## A crystal with a chosen effective electron mass among crystals that contain titanium

Target: an effective electron mass of 0.52 mₑ, within 0.06 mₑ. The candidates are 12 crystals that contain titanium. Their effective electron mass is calculated one by one with LDA in SIESTA 5.4.2. The structures used here come from an earlier relaxation with PBEsol.

Each candidate already has a calculated band gap. The values are as follows.

| candidate | structure | band gap (eV) |
|---|---|---|
| BaSrTi2O6 | P4/mmm | 1.726 |
| BaSr2Ti3O9 | P4/mmm | 1.735 |
| TiCO4 | P6_3mc | 3.506 |
| TiSO | P2_13 | 1.214 |
| ZrTiPb2O6 | I4mm | 2.137 |
| TiMn2SnO6 | R3 | 0.552 |
| BaSrTi2O6 | Pmm2 | 1.899 |
| Ba3HfTi2O9 | P4/mmm | 1.716 |
| HfTiMn2O6 | R3 | 1.256 |
| Ba2ZrTiO6 | Pmm2 | 2.301 |
| Ti3GeO8 | P312 | 3.491 |
| TiO2 | P6_222 | 3.338 |

Among crystals that contain titanium, a larger band gap mostly goes with a larger effective electron mass. Earlier results show this. The choice of candidate follows from it. The first candidate is Ba2ZrTiO6. Its effective electron mass comes out at 0.68 mₑ. This lies above the target. The search moves to a smaller band gap. The candidate is ZrTiPb2O6 (2.137 eV), and it gives 0.78 mₑ. The value for ZrTiPb2O6 lies further off than before. Other things besides the band gap matter. The search proceeds. Since the value is above the target, the search moves to a crystal with a smaller band gap, namely BaSrTi2O6 (P4/mmm) (1.726 eV), which gives 0.53 mₑ. The match is found. The search ends here, after three runs.